This section searches 12 crystals of space group I4/mmm for one with a density of 18.607 g/cm³. A deviation of 0.400 g/cm³ is allowed. Each candidate is calculated separately with MACE-MPA-0 in MACE.

The following table gives the mean atomic mass of each candidate, which is already known.

```
candidate      mean atomic mass (u)
BaSrTaInO6                     61.7
Al8Co4Ni2PtRh                  54.2
CoNi2Ge6                       68.0
V7Ni                           51.9
Pd2Pt                         136.0
Rb5Sr2As3                      82.7
Pt3Mo                         170.3
K5Sr2As3                       59.5
Zn4Bi2O                        99.4
Cs5Sr2As3                     106.5
Zr3TiN4                        47.2
CuPd3                          95.7
```

The choice of candidate follows earlier results. For crystals of space group I4/mmm, the mean atomic mass and the density mostly rise together.

The search begins with Zn4Bi2O. Its density is 8.461 g/cm³.

The result falls short of the target. The next crystal needs a higher mean atomic mass. Pd2Pt fits this with 136.0 u. Its result is 14.600 g/cm³.

A straight line through the last two results puts the target at a mean atomic mass of about 159.9 u. Of the remaining candidates, Pt3Mo comes nearest, with 170.3 u. It gives 18.367 g/cm³.

This crystal meets the target. No further candidates need to be checked.